Which biaxial strain in the (001) plane brings the volume per atom of NaLiO (P4/nmm) to 10.062 Å³, within 0.020 Å³? PBEsol calculations in VASP 6.6.1 are made at several settings to find out. Runs are available only at -2.4, -1.6, -0.8 and 0 %.

A first calculation at -2.4 % yields 9.770 Å³. It is known that stretching a crystal usually gives it more volume. The value so far being too low, -0.8 % was chosen next and gave 9.970 Å³. By a straight line through the two latest values, the target lies at about -0.06 %. At 0 %, the nearest setting, the result is 10.071 Å³. This lies within the tolerance of the target, so the search ends.